CaTe (NiAs type), volume per atom. Want 23.73 Å³, within 0.30 Å³. Will scan share of Ca replaced by Zn. PBEsol calculations in VASP 6.6.1. We can compute at 0, 33.3, 50, 83.3 and 100 % and at no other settings.

First run at 83.3 %: 24.34 Å³.

Over the target. A second setting is needed, 100 %. Result is 22.90 Å³. There is no setting that works. 83.3 % gives a result on one side of 23.73 Å³, 100 % on the other. Both are outside the tolerance. We keep 83.3 %, with 24.34 Å³, as the closest. Between the two, a straight line reaches the target at about 90 %.